To find which of 9 films with (110) faces came to a density of states near the Fermi level of 1.289 states/eV per atom, within 0.030 states/eV per atom, candidates were calculated singly in the unnamed plane-wave code with r2SCAN+rVV10. Earlier calculations had given the mean nearest-neighbour distance for each candidate, listed in the table below.

```
candidate	crystal structure	film	mean nearest-neighbour distance (Å)
NiSn(110)	Pnma	9.6 Å	2.4967
Cu(110)	fcc	8.8 Å	2.4609
Nb8In(110)	I4/mmm	13.9 Å	2.7971
Hf2TiC3(110)	I4/mmm	9.1 Å	2.1974
NiSi(110)	Pnma	5.6 Å	2.1741
BeNi(110)	CsCl type	7.3 Å	2.2141
HfTiSi2Ge2(110)	F222	8.6 Å	2.5327
MgSc(110)	CsCl type	15.1 Å	3.0842
Ta3WMo2(110)	P4/mmm	9.0 Å	2.7273
```

Among films with (110) faces, a larger mean nearest-neighbour distance had mostly gone with a higher density of states near the Fermi level in earlier results. The choice was guided by this.

The calculation for HfTiSi2Ge2(110), the starting candidate, gave 0.533 states/eV per atom. A candidate with a larger mean nearest-neighbour distance was needed because the result was too low. Nb8In(110), with 2.7971 Å, gave 1.077 states/eV per atom. The value lay below the target, so MgSc(110), with a larger mean nearest-neighbour distance (3.0842 Å), followed. It gave 1.290 states/eV per atom. The search ended here, since this was the crystal that had been sought.